Question: at which biaxial strain in the (0001) plane does the mean nearest-neighbour distance of Al2S3 (R-3c) reach 2.408 Å, within 0.002 Å? I answer it with PBE calculations in ABINIT 10.8.3. I can only run the calculations at 0, +1, +2 and +3 %.

Run 1, at 0 %, gives 2.393 Å. Stretching a crystal usually moves its atoms apart. With the current value too low, that points me to +1 %, and the run there gives 2.408 Å. Close enough to 2.408 Å. I stop the search after two runs.